Which pressure gives SrCa5Li3Pt3 (Cm) a density of 4.7 g/cm³? A deviation of up to 0.1 g/cm³ is accepted. The density is calculated with r2SCAN in the unnamed plane-wave code. Only 0, 0.5, 1 and 2 GPa are open to calculation.

At 0.5 GPa, the result is 4.4 g/cm³. So far the result is too low. We know that pressure raises the density. That points to 1 GPa, which gives 4.5 g/cm³.

Assuming a straight line through the last two runs, the target falls at about 2.00 GPa. The nearest setting, 2 GPa, gives 4.7 g/cm³. This meets the target, 4.7 g/cm³, within the tolerance. The search took three runs.